This search determined the share of Ni replaced by Rh at which the volume per atom of AlNi2Cu (Pmm2) equalled 13.341 Å³ within 0.090 Å³, using PET-OMat-S in UPET. At no setting other than 0, 25, 50, 75 and 100 % was a run possible.

A first calculation at 75 % yielded 13.107 Å³. The value lay below the target. Since a single run gave no direction, a second was made at 25 %, giving 12.178 Å³. The previous step had gone the wrong way. With the direction reversed, the next run at 100 % gave 13.536 Å³. The results for the neighbouring settings 75 % and 100 % lay on either side of 13.341 Å³, and both were outside the tolerance. The closest was 13.536 Å³, obtained with 100 %. Interpolating linearly between the two results gave about 89 % for the target.

The runs described above are listed below in the order in which they were made.

<table>
<tr><th>share replaced (%)</th><th>volume per atom (Å³)</th></tr>
<tr><td>75</td><td>13.107</td></tr>
<tr><td>25</td><td>12.178</td></tr>
<tr><td>100</td><td>13.536</td></tr>
</table>